Out of 9 crystals of space group Pmn2_1 we seek one whose Young's modulus is 469.62 GPa to within 7.00 GPa, computing the Young's modulus for one candidate at a time with PET-OMat-S in UPET 0.3.1. The following values of mean nearest-neighbour distance come from earlier calculations on the candidates.

```
candidate   mean nearest-neighbour distance (Å)
RuAsP                                      2.35
CoAuSi2                                    2.36
Hf2GaSi                                    2.62
Ti2CoNiSi2                                 2.39
VMo2N3                                     2.12
TiCoGe2                                    2.48
RuSbAs                                     2.54
AuPdGe2                                    2.58
ZrPtGe2                                    2.61
```

The choice of candidates is guided by a trend seen in earlier results for crystals of space group Pmn2_1: where the mean nearest-neighbour distance is larger, the Young's modulus is mostly lower.

We start with CoAuSi2. Its Young's modulus comes out as 80.63 GPa. The value is too low, so the search turns to a smaller mean nearest-neighbour distance: VMo2N3, at 2.12 Å, gives 467.20 GPa. The deviation is within the tolerance. The crystal sought has therefore been found after two runs.